We want to know at which biaxial strain in the (0001) plane the volume per atom of MgBr2 (CdI2 type) reaches 26.356 Å³, within 0.040 Å³. We answer this with PET-OMat-S+D3(BJ) calculations in UPET 0.3.1. Runs are available at -1, -0.5, 0, +0.5 and +1 % and at no other settings.

We begin at +1 % and obtain 26.682 Å³. The value obtained so far is too high. Since stretching a crystal usually gives it more volume, the next run uses 0 %, which gives 26.284 Å³.

We next run at +0.5 %, which lies between 0 % and +1 %, since the target falls between their results. The outcome is 26.472 Å³. We therefore have to stop without a setting that meets the target. The results for 0 % and +0.5 % bracket the target of 26.356 Å³, but both miss the tolerance. 0 % comes closest, giving 26.284 Å³. A straight line between the two results crosses the target at about +0.19 %.